Which of 11 crystals of four elements has a band gap of 1.42 eV, within 0.20 eV? We calculate the band gap one candidate at a time with PBEsol in GPAW 26.7.0. The crystal structures used here had been relaxed beforehand with a different method, r2SCAN.

The table below gives the known mean atomic mass of each candidate.

\begin{tabular}{lrr}
\hline
candidate & structure & mean atomic mass (u) \\
\hline
LuYAl2O6 & R32 & 41.4 \\
LiPbBO4 & I-4 & 41.3 \\
Al3SbAsP & P3m1 & 51.4 \\
YNb2V4Sn6 & C222 & 91.6 \\
Li2ZnSiS4 & Pmn2\_1 & 29.4 \\
Al3SbAsP & Imm2 & 51.4 \\
Cu2HgGeS4 & I-42m & 66.1 \\
In4BiSbP2 & Pmm2 & 106.5 \\
Cu2HgSiTe4 & I-42m & 108.3 \\
Mg5PbSe4S2 & Cm & 59.1 \\
CsCaIBr2 & P4/mmm & 91.9 \\
\hline
\end{tabular}

Previous results for crystals of four elements suggest that their band gap mostly falls as the mean atomic mass rises, being smaller where the mean atomic mass is higher. This relation guided which candidates were tried.

The first candidate is Cu2HgSiTe4, whose band gap comes out as 0.00 eV. Since the result lies below the target, we turn to a crystal with a lower mean atomic mass, namely YNb2V4Sn6 (91.6 u), which yields 0.00 eV. The result is below the target, so Cu2HgGeS4, with a lower mean atomic mass of 66.1 u, is calculated next and gives 0.00 eV. With the result too low, the search moves to LuYAl2O6, whose mean atomic mass of 41.4 u is lower, and obtains 5.21 eV. From the last two results, a linear estimate suggests a mean atomic mass of about 59.4 u. Among the remaining crystals, Mg5PbSe4S2 (59.1 u) lies nearest and gives 1.59 eV. Its value matches the target of 1.42 eV within the tolerance, so this crystal is the one the search was looking for.